Finding the strain along [010] under uniaxial stress at which LaLuO3 (C2/m) reaches a set band gap

I want the strain along [010] under uniaxial stress that brings the band gap of LaLuO3 (C2/m) to 3.85 eV, within 0.01 eV, and I find it through PBE calculations in VASP 6.6.1. The available settings are -1.5, -0.75, 0, +0.75 and +1.5 %. I cannot run the calculation at any other value.

At 0 %, the first calculation yields 3.89 eV.

Since the result is too high and one point does not show the direction, I add a run at +1.5 %. It yields 3.94 eV.

From the last two runs, a linear estimate gives roughly -1.20 %. I use -1.5 %, as close as the settings allow, and get 3.82 eV.

Drawing a straight line through the last two points, I expect the target at about -0.75 %. The run at -0.75 %, the nearest setting, gives 3.85 eV.

With that, the target is met and no further runs are needed.